A target mean nearest-neighbour distance among crystals that contain lanthanum

To find which of 12 crystals that contain lanthanum reaches a mean nearest-neighbour distance of 2.10 Å within 0.03 Å, the candidates are calculated one by one with LDA in VASP. The following table gives the known mean atomic mass of every candidate.

\begin{tabular}{lr}
\hline
candidate & mean atomic mass (u) \\
\hline
LaAl2BiO6 (R32) & 49.78 \\
LaNiBN (P4/nmm) & 55.60 \\
LaH2 (fluorite) & 46.98 \\
La2ScHf (Pmm2) & 125.32 \\
LaScO3 (C2/m) & 46.37 \\
Ca2LiLaTi4O12 (I4/mmm) & 30.47 \\
LaHfN2 (R-3m) & 86.35 \\
BaLaAuSi3 (Amm2) & 92.91 \\
LaIr3 (R-3m) & 178.89 \\
La2ScAlO6 (P-6m2) & 44.58 \\
LaYSc2O6 (P-3m1) & 41.37 \\
La2AlGaSe6 (C2/m) & 84.84 \\
\hline
\end{tabular}

The choice of the next candidate draws on earlier results for crystals that contain lanthanum: there, a higher mean atomic mass mostly accompanies a larger mean nearest-neighbour distance.

First, LaH2 is calculated, giving a mean nearest-neighbour distance of 2.41 Å. To bring the value down, the next candidate is Ca2LiLaTi4O12, whose mean atomic mass is lower at 30.47 u. The result is 2.06 Å. Drawing a straight line through the last two results places the target near a mean atomic mass of 32.36 u. The closest remaining candidate is LaYSc2O6, with 41.37 u, which yields 2.09 Å. With this result inside the tolerance, the search among crystals ends after three runs.